# Finding the pressure that gives Ir (fcc) the wanted Debye temperature

We want the pressure at which Ir (fcc) has a Debye temperature of 470.35 K, within 1.00 K. The calculations for this are done with PBEsol in Quantum ESPRESSO. We can only run the calculations at the following settings: 0, 4, 8 and 12 GPa. Values in between are not available.

For a start, we try 0 GPa, which gives 448.90 K. Here is what we know so far: the first run used the end of the range, and its value is too low. The remaining settings all lie on one side of it. Trying 8 GPa next, we get 463.18 K. With a straight line through the two latest results, we expect the target near 12.0 GPa. The nearest setting we have is 12 GPa, and there we get 469.90 K. This falls within the tolerance, so the search is finished.